## Setting share of Te replaced by S to reach a chosen Young's modulus in ZnCd2Te3 (C2)

The Young's modulus of ZnCd2Te3 (C2) is to be brought to 45.3 GPa, within 0.5 GPa, by adjusting the share of Te replaced by S. All runs use PET-MAD-S 1.6+D3(BJ) in UPET. The runs were restricted to 0, 16.7, 50 and 83.3 %, and no other settings can be evaluated.

The first run, at 0 %, gives 42.4 GPa.

An extreme setting was used for the first run, and the resulting value fell short of the target. The remaining settings all lie on one side of it. Of these, 50 % came next and gave 47.3 GPa.

A straight line through the last two runs reaches the target at about 30 %. The nearest available setting, 16.7 %, gives 45.1 GPa.

The target is thereby reached within the tolerance, which ends the search after a total of three runs.